The task is to find the biaxial strain in the (001) plane that brings the density of Mn2Fe3 (Fmmm) to 9.065 g/cm³, within 0.020 g/cm³. Calculations with PBEsol in VASP answer it. We restrict the search to -3.6, -2.4, -1.2 and 0 %, since the setup allows runs at these settings only.

We start at 0 % and get 8.623 g/cm³.

The last run leaves the value too low. It is known that stretching a crystal usually lowers its density. Accordingly, the next run takes -2.4 %, giving 8.904 g/cm³.

The last two runs define a straight line that meets the target at roughly -3.8 %. We take -3.6 %, the nearest available setting, and obtain 9.053 g/cm³.

That meets the tolerance, and the search for 9.065 g/cm³ ends here.

For reference, the table below gives each run described so far, in the order of execution.

```
strain (%)  density (g/cm³)
0                     8.623
-2.4                  8.904
-3.6                  9.053
```